# Search among crystals that contain scandium for a prescribed elastic constant C12

Calculations with MACE-MPA-0 in MACE were performed for one candidate at a time, to identify which of 13 crystals that contain scandium has an elastic constant C12 of 62 GPa within 3 GPa. For each candidate, the mean nearest-neighbour distance is available from earlier calculations and is given in the following table.

```
candidate      structure  mean nearest-neighbour distance (Å)
Sc2Hf3PC4            R3m                                2.333
Sc3Mn3Sn2          P-6m2                                2.844
LaSc2BiO6          P-3m1                                2.144
Sc3Al2N5          I4/mmm                                2.044
La2ScGaO6            R-3                                2.094
Sc2Al3InN6          P3m1                                1.979
Sc2SnPbO6             R3                                2.123
Ba4ScTa2SbO12     P4/mmm                                2.203
LuScAl2O6         P4/mmm                                1.971
ScBiTeO2            I4mm                                2.414
YSc2N3             P-3m1                                2.314
Sc3CuTe2S3         P-62m                                2.418
Y2ScN3             P-3m1                                2.379
```

For crystals that contain scandium, earlier results indicate that the elastic constant C12 tends to be lower when the mean nearest-neighbour distance is larger. This was used to select the next candidate. For LuScAl2O6, the first candidate, the calculated elastic constant C12 is 111 GPa. Too high. Moving to a larger mean nearest-neighbour distance, the next candidate is Sc2Hf3PC4 (2.333 Å), which yields 104 GPa. The result is too high. The next candidate, Sc3CuTe2S3, has a larger mean nearest-neighbour distance (2.418 Å) and gives 45 GPa. A straight line through the last two results puts the target at a mean nearest-neighbour distance of about 2.394 Å. Of the remaining candidates, Y2ScN3 (2.379 Å) comes nearest and gives 86 GPa. To lower the result, a candidate with a larger mean nearest-neighbour distance was selected: ScBiTeO2, with 2.414 Å. It gives 66 GPa. The search ended without a match. From the results obtained and the selection rule, the target crystal is expected to have a mean nearest-neighbour distance between 2.414 Å and 2.418 Å, but none of the untried candidates falls in this interval. The closest value was obtained for ScBiTeO2, at 66 GPa.